**Step by step: setting the volume per atom of Na2NiH4Se2O10 (P-1) with the biaxial strain in the (100) plane**

For Na2NiH4Se2O10 (P-1), we want to find the biaxial strain in the (100) plane at which the volume per atom comes to 11.07 Å³, within 0.03 Å³. We answer this with calculations using MACE-MPA-0 in MACE. Only the following settings are open to us for calculations: -2, -1, 0, +1 and +2 %. Any answer must come from one of these.

The search starts at 0 %, where the result is 11.31 Å³. At this point the result is too high. Here a basic fact helps us: stretching a crystal usually gives it more volume. Following it, we choose −2 % for the next run and obtain 11.07 Å³. We have reached 11.07 Å³ within the tolerance, and the search ends here.